Searching crystals that contain cadmium for a crystal with a chosen elastic constant C13

Among 15 crystals that contain cadmium, the search looks for one whose elastic constant C13 comes to 44 GPa, give or take 1 GPa, calculating candidates one by one with Stillinger-Weber in LAMMPS 22 Jul 2025.

The table below gathers the mean nearest-neighbour distance of each candidate, taken from earlier calculations.

```
candidate          mean nearest-neighbour distance (Å)
Zn3Cd2Te4Se (R3m)                               2.6399
Zn3CdSe4 (P-4m2)                                2.4821
Cd4HgSe2S3 (R3m)                                2.5467
CdHgS2 (P6_3mc)                                 2.5293
Zn5CdSe4S2 (R3)                                 2.4159
Cd4HgTe4Se (R3m)                                2.7425
ZnCd7Te8 (P3m1)                                 2.7687
Cd2TeSe (P3m1)                                  2.6679
Zn6CdTe5Se2 (R3m)                               2.5734
Cd6TeSe3S2 (P3m1)                               2.5888
Cd7Se3S4 (R3m)                                  2.5474
ZnCd7Se8 (P3m1)                                 2.5827
HgCdSe2 (P3m1)                                  2.6234
ZnCd5Se4S2 (R3)                                 2.4978
Zn2CdHgTe4 (R3m)                                2.6893
```

Past results for crystals that contain cadmium suggest that a larger mean nearest-neighbour distance mostly comes with a lower elastic constant C13. The search leans on that tendency when picking candidates.

The calculation begins with Cd4HgTe4Se and returns 29 GPa.

The result falls short, which calls for a crystal with a smaller mean nearest-neighbour distance. The choice falls on ZnCd5Se4S2, at 2.4978 Å, and the calculation gives 34 GPa.

Being too low, the result points towards a smaller mean nearest-neighbour distance, so Zn5CdSe4S2 is tried next. Its mean nearest-neighbour distance is 2.4159 Å, and it yields 49 GPa.

Following a straight line through the last two points leads to a mean nearest-neighbour distance of about 2.4432 Å. The best match left is Zn3CdSe4, with 2.4821 Å, and the calculation returns 44 GPa.

That is within the tolerance, so this crystal is the one the search was looking for, found after four runs.